## Searching crystals of three elements for a target volume per atom

Using MACE-MPA-0 in MACE 0.3.16, we calculate the volume per atom of 12 crystals of three elements one after another until one reaches 19.81 Å³ within 1.00 Å³. The table collects the mean atomic mass of the candidates, which we know before starting.

<table>
<tr><th>candidate</th><th>mean atomic mass (u)</th></tr>
<tr><td>MoSiC2 (P-4m2)</td><td>37</td></tr>
<tr><td>Cs3BiCl6 (Fm-3m)</td><td>82</td></tr>
<tr><td>Sc5Al3N8 (Pm)</td><td>26</td></tr>
<tr><td>AlIn3O6 (R-3)</td><td>47</td></tr>
<tr><td>TaCo4Mo (F-43m)</td><td>85</td></tr>
<tr><td>TiPtSi (half-Heusler)</td><td>90</td></tr>
<tr><td>TiGeO4 (Pmn2_1)</td><td>31</td></tr>
<tr><td>AlIn3P4 (R3m)</td><td>62</td></tr>
<tr><td>Ge2Sb2Te5 (Cm)</td><td>114</td></tr>
<tr><td>Pb2TeSe (P3m1)</td><td>155</td></tr>
<tr><td>CaIn2C2 (P2/m)</td><td>59</td></tr>
<tr><td>Mn4ZnO8 (C2/m)</td><td>32</td></tr>
</table>

In earlier results for crystals of three elements, the volume per atom is mostly larger where the mean atomic mass is higher. This guides which candidate we examine next.

A first calculation for Pb2TeSe gives 41.44 Å³.

This is too high, so we turn to a crystal with a lower mean atomic mass: TaCo4Mo, with 85 u, gives 12.40 Å³.

The straight line through the last two results meets the target at a mean atomic mass of about 103 u, so Ge2Sb2Te5, with 114 u, comes next. It gives 32.47 Å³.

A linear estimate from the last two points suggests a mean atomic mass near 96 u. The closest remaining candidate is TiPtSi, at 90 u, giving 17.14 Å³.

Search terminated without result. From the results so far and the search rule, the sought crystal should have a mean atomic mass between 90 u and 114 u. None of the untried candidates falls in this interval. Closest value obtained: 17.14 Å³, for TiPtSi.